The question is which of 14 crystals that contain tin has an elastic constant C13 of 153.3 GPa. A tolerance of 5.0 GPa is allowed. Each candidate is calculated one at a time with LDA in VASP 6.6.1.

The volume per atom of every candidate is known from earlier calculations. It is shown below.

| candidate | volume per atom (Å³) |
|---|---|
| MgSnN2 (R3m) | 13.718 |
| BaSn2PbO6 (P4/mmm) | 13.490 |
| AgAu2Sn (P-6m2) | 20.568 |
| Ca2TiSnO6 (P4/mmm) | 11.879 |
| Mg2ZrSnO6 (P4/mmm) | 12.829 |
| SnSeS (P3m1) | 23.175 |
| MgSn2Br6 (P-31m) | 29.436 |
| SnSiO4 (I4_1md) | 9.814 |
| Si2Ge3Sn (I-4m2) | 23.238 |
| ZrGe2SnO6 (P4/mmm) | 13.005 |
| Sn3N4 (P6_3/m) | 16.224 |
| Sn4SeS7 (R3m) | 22.858 |
| Si3Sn (R-3m) | 22.819 |
| Mg2SiSnN4 (I-4) | 11.936 |

For crystals that contain tin, volumes per atom and elastic constants C13 mostly move in opposite directions in earlier results. So a larger volume per atom points to a lower elastic constant C13. The choice follows this rule.

The first calculation is for SnSeS. It yields 19.4 GPa.

The result lies below the target. So we move to a smaller volume per atom. SnSiO4, with 9.814 Å³, gives 167.5 GPa.

A linear estimate asks for a volume per atom of about 11.095 Å³. Of the remaining crystals, Ca2TiSnO6 is nearest, with 11.879 Å³. This gives 99.3 GPa.

Result: no crystal found. According to the rule that guided the search, the volume per atom should fall between 9.814 Å³ and 11.879 Å³. The untried candidates all lie outside this range. The nearest value came from SnSiO4, with 167.5 GPa. In total, three runs were made.